**Search among crystals of four elements for a crystal with a given density**

Aim: a crystal among 13 crystals of four elements with a density of 4.184 g/cm³, within 0.300 g/cm³. Method: r2SCAN in the unnamed code, one candidate at a time.

For every candidate I already have the mean atomic mass:

| candidate | structure | mean atomic mass (u) |
|---|---|---|
| Al3AsPN | P3m1 | 33 |
| V2CoRuGe2 | Pmn2_1 | 68 |
| HfTa2Nb2C5 | Cm | 79 |
| MnCoIrSi | F-43m | 84 |
| Cu2HgSnSe4 | I-42m | 95 |
| Hf2Pt3Ir3B2 | P4mm | 154 |
| Zn4TeSe2S | Cm | 72 |
| ScInGe2O7 | C2 | 38 |
| MgZn5Te5S | P3m1 | 85 |
| Al6Ni2PtRh3 | P4mm | 65 |
| Zr3SnPb2O9 | P-3m1 | 63 |
| LiOsPb2O6 | Fm-3m | 71 |
| Ba2SrTi3O9 | P4/mmm | 43 |

Earlier results for crystals of four elements show that those with a higher mean atomic mass mostly have a higher density. I use this to guide the choice of the next candidate.

1. I start with Hf2Pt3Ir3B2. Its density comes out as 17.287 g/cm³.
2. Since the result exceeds the target, I choose Ba2SrTi3O9, with a lower mean atomic mass of 43 u. It yields 5.769 g/cm³.
3. Too high. The next candidate has a lower mean atomic mass: Al3AsPN (33 u). The result is 3.157 g/cm³.
4. The linear estimate points to a mean atomic mass of about 37 u. I take ScInGe2O7, whose mean atomic mass of 38 u is nearest among the remaining ones, and get 4.949 g/cm³.

Outcome: no crystal found. The window for the mean atomic mass set by the results and the search rule runs from 33 u to 38 u, and I have no untried candidate inside it. Closest result: ScInGe2O7, 4.949 g/cm³.